Search over strain along [001] under uniaxial stress for a target transverse strain in AlGa7As5P3 (Cm)

This section determines the strain along [001] under uniaxial stress required for AlGa7As5P3 (Cm) to reach a transverse strain of 0.46 % within 0.08 %. All runs were performed in tblite at the GFN1-xTB level. The runs are restricted to the settings -3, -1.5, +1.5 and +3 %.

The first run, at +1.5 %, gave -0.38 %. As the result is too low and a crystal that is stretched in one direction usually shrinks across it, the search was moved accordingly. With -1.5 %, 0.41 % was obtained. At -1.5 %, the result of 0.41 % satisfies the target of 0.46 %. In total, two runs were needed.